Finding the isotropic strain that gives KTaO3 (cubic perovskite) a target minimum direct gap

The question here is which isotropic strain brings the minimum direct gap of KTaO3 (cubic perovskite) to 3.36 eV within 0.03 eV, and we address it with r2SCAN in the unnamed plane-wave code. Because the runs could be performed only at -1.22, 0, +1.29 and +5.4 %, the search for the wanted value is restricted to these settings.

Starting at 0 %, the calculation returns 3.30 eV. This is too low, and a single run does not show which way to go, so a second run is made at +1.29 %. It gives 3.20 eV. The straight line through the two latest points crosses the target at about −0.8 %, and the nearest available setting, −1.22 %, yields 3.37 eV. That is close enough to the target of 3.36 eV, and the search is complete after three runs.

Taken together, the runs form the sequence shown in the table below, from first to last.

```
strain (%)	minimum direct gap (eV)
0	3.30
1.29	3.20
-1.22	3.37
```